# Tuning of the volume per atom of CrCoNi2B4 (Pm) by biaxial strain in the (001) plane

The biaxial strain in the (001) plane at which the volume per atom of CrCoNi2B4 (Pm) reaches 7.789 Å³ within 0.009 Å³ is sought. It is determined by PBEsol calculations with CP2K 2026.2. Only -1.5, -0.75, 0, +0.75 and +1.5 % are supported as settings for new runs.

Starting at 0 %, the result is 7.877 Å³.

It is known that stretching a crystal usually gives it more volume. With the current value too high, -0.75 % was therefore chosen next, and 7.836 Å³ was obtained.

The linear estimate based on the last two runs is -1.61 %. Taking the nearest available setting, -1.5 %, yields 7.793 Å³.

This result lies within the tolerance of the target value, so no further runs were made.